At which biaxial strain in the (001) plane does the strain normal to the plane of In2Pt (antifluorite) reach 2.54 %, within 0.20 %? We answer this with calculations using PBEsol in SIESTA 5.4.2. Runs are available at -2, -1, +1 and +2 % and at no other settings.

Starting at +1 %, the calculation returns -1.15 %.

It helps to recall that a crystal that is stretched in a plane usually gets thinner across it. With the value too low, this points us toward -2 %, which gives 2.66 %.

That result is close enough to 2.54 %, and we can stop.

If we interpolate between our runs, the setting that gives exactly 2.54 % is about -1.91 %.